### Films that contain caesium: identification of a crystal with a target ionisation energy

Target: an ionisation energy of 4.48 eV, within 0.20 eV. Candidates: 12 films that contain caesium. Method: PBEsol in GPAW, one candidate per run.

Values of band gap for each candidate, from earlier calculations, are listed below.

| candidate | crystal structure | film | band gap (eV) |
|---|---|---|---|
| CsCuO(100) | Cmcm | 8.9 Å | 0.759 |
| CsSbO2(001) | C2/c | 4.7 Å | 2.476 |
| Cs2ScCoBr6(10-10) | P-3m1 | 19.7 Å | 0.831 |
| Cs2SiF6(110) | Fm-3m | 9.4 Å | 6.508 |
| Cs2SnI6(111) | Fm-3m | 13.3 Å | 0.249 |
| Cs2NiO2(110) | I4/mmm | 6.2 Å | 1.162 |
| CsKZn2P2(11-20) | – | 8 Å, Cs at the surface | 1.250 |
| CsCl(110) | rock salt | 12.2 Å | 4.258 |
| CsRb3CuIrC4(11-20) | P3m1 | 10.9 Å | 0.671 |
| Cs2KI3(001) | – | 10 Å, Cs at the surface | 3.786 |
| CsSrBr3(001) | Pnma | 16.2 Å | 4.175 |
| CsBr(001) | rock salt | 7.2 Å | 4.347 |

Among films that contain caesium, a larger band gap has mostly been found together with a higher ionisation energy in earlier results. This trend is used to select candidates.

1. The search starts with CsBr(001), which gives 5.66 eV.
2. Above target. Next is CsSbO2(001), with a smaller band gap (2.476 eV). Result: 4.41 eV.

The crystal therefore matches the target, and no further candidates are needed.